### Reaching a set Drude plasma energy in ScS (rock salt) by changing the strain along [001] under uniaxial stress

For ScS (rock salt), which strain along [001] under uniaxial stress brings the Drude plasma energy to 6.66 eV, within 0.01 eV? We calculate it with optB86b-vdW, using VASP 6.6.1. We used structures already relaxed with PBEsol and did not relax them again. The settings we can actually compute are 0, +0.8, +1.6 and +2.4 %, and no others.

At 0 % the result is 6.75 eV. The first run used an end of the available range and gave a value above the target. Only settings on one side remain, so +1.6 % is run next. It gives 6.70 eV. A straight line through the last two runs reaches the target at about +2.88 %. The nearest available setting is +2.4 %, and it gives 6.66 eV. That is within the tolerance, so the search stops here.

The table below lists every run described above, in the order they were made.

\begin{tabular}{lr}
\hline
strain (\%) & Drude plasma energy (eV) \\
\hline
0 & 6.75 \\
1.6 & 6.70 \\
2.4 & 6.66 \\
\hline
\end{tabular}